**Which of the crystals that contain scandium has the wanted band gap**

Let's find which of 16 crystals that contain scandium reaches a band gap of 1.4 eV, within 0.2 eV. The band gap of each candidate comes from G0W0@PBE in VASP, one at a time. We took the structures as relaxed with PBE+D3(BJ) and then ran the calculations on them. We start with the mean atomic mass, which is known for all of them.

```json
[
  {"candidate": "Sc2Te3 (R-3m)", "mean atomic mass (u)": 95},
  {"candidate": "ScVAs2Br2 (Pm)", "mean atomic mass (u)": 68},
  {"candidate": "YScCl6 (R3)", "mean atomic mass (u)": 43},
  {"candidate": "ScNbP2I2 (Pm)", "mean atomic mass (u)": 76},
  {"candidate": "ScAuCl4 (C2/m)", "mean atomic mass (u)": 64},
  {"candidate": "ScBiTe2S (R3m)", "mean atomic mass (u)": 108},
  {"candidate": "ScAlO3 (P3m1)", "mean atomic mass (u)": 24},
  {"candidate": "LiScBr4 (Cmmm)", "mean atomic mass (u)": 62},
  {"candidate": "ScAsTe2Se (R3m)", "mean atomic mass (u)": 91},
  {"candidate": "LaScTe3 (P3m1)", "mean atomic mass (u)": 113},
  {"candidate": "ScBiTeSe2 (R3m)", "mean atomic mass (u)": 108},
  {"candidate": "ScCl3 (R-3)", "mean atomic mass (u)": 38},
  {"candidate": "ScInTeSe2 (R3m)", "mean atomic mass (u)": 89},
  {"candidate": "ScInO3 (P3m1)", "mean atomic mass (u)": 42},
  {"candidate": "ScNbP2Br2 (Pm)", "mean atomic mass (u)": 60},
  {"candidate": "ScSb3Te4Se2 (Pm)", "mean atomic mass (u)": 108}
]
```

For crystals that contain scandium, the mean atomic mass and the band gap have mostly moved in opposite directions in earlier results: a higher mean atomic mass, a smaller band gap. That tells us where to look next.

The first candidate is LiScBr4, which gives 4.6 eV. Since that's too high, we look for a higher mean atomic mass. For ScBiTe2S the mean atomic mass is 108 u, and the result is 0.9 eV. We're under the target, so the next candidate should have a lower mean atomic mass. ScAsTe2Se has 91 u, and it comes out at 0.5 eV. The rule of thumb doesn't hold for ScAsTe2Se: the result got further from the target, so other things matter besides the mean atomic mass. We're under the target, so the next candidate should have a lower mean atomic mass. ScNbP2I2 has 76 u, and it comes out at 1.3 eV. This is close enough to the target of 1.4 eV, so the search can stop with this crystal.